We sought the strain along [111] under uniaxial stress at which the band gap of Ba2TaBiO6 (Fm-3m) reaches 2.83 eV, within 0.01 eV, using r2SCAN calculations in the unnamed code. The calculations are limited to 0, +1, +2 and +3 %.

A first calculation at 0 % yielded 3.01 eV. The search began at an extreme setting. That run gave a value above the target. All remaining candidates therefore lie on one side. The next run, at +2 %, gives 2.90 eV. Drawing a straight line through the last two results gives about +3.3 % for the target. The closest setting available, +3 %, gave 2.84 eV. This lies within the tolerance of the target value. No further runs are needed.